The aim here is a minimum direct gap of 2.295 eV for GeSnO4 (Cmmm), accurate to 0.008 eV, and the setting to vary is the strain along [100] under uniaxial stress. All runs use HSE06@PBE in GPAW 26.7.0. The geometry of each crystal comes from an earlier relaxation with PBE. The calculations are limited to a fixed set of settings, namely -0.8, 0, +0.8 and +1.6 %, and no values in between are available.

Starting at -0.8 %, we find 2.404 eV. With the first run at one end of the range and its value too high, there is only one direction left to search. 0 % comes next and yields 2.345 eV. Treating the last two runs as lying on a straight line, the target falls at about +0.68 %. At +0.8 %, the nearest available setting, we find 2.290 eV. That meets the tolerance, and we can stop after three runs.